## Searching crystals that contain selenium for a chosen band gap

The task: find, among 14 crystals that contain selenium, a crystal whose band gap is 2.99 eV, within 0.08 eV. Each candidate gets its own PBEsol+D3 calculation in GPAW 26.7.0. PBEsol supplies the relaxed structures on which these calculations rest. The table lists the mean atomic mass of each candidate, which we already know.

```
candidate            mean atomic mass (u)
Cd6TeSe4S (P3m1)                     95.8
MgZn2Se3 (P3m1)                      65.3
Cd6Te5Se (P-3m1)                    116.0
Zn3SnSe2S2 (Cmm2)                    67.1
GaCuSe2 (I-42d)                      72.8
Cd3Te2Se (P3m1)                     111.9
Zn2TeSe (P-4m2)                      84.3
ZnHg3Te3Se (P4/mmm)                 141.1
ZnAlGaSe4 (I-4)                      68.3
Li6SeS2 (I4/mmm)                     20.5
GaAgSeS (Pm)                         72.2
AlGaHgSe4 (I-4)                      87.6
GaAgSe2 (I-42d)                      83.9
Zn3Cd3SeS5 (P3m1)                    64.4
```

Earlier results on crystals that contain selenium point to a trend: where the mean atomic mass is higher, the band gap is mostly smaller. This trend guides the choice.

We start with GaAgSeS, whose band gap comes out at 0.00 eV. That is too low, so we turn to a crystal with a lower mean atomic mass: Li6SeS2, with 20.5 u. It gives 2.98 eV. This crystal meets the requirement, and we end the search.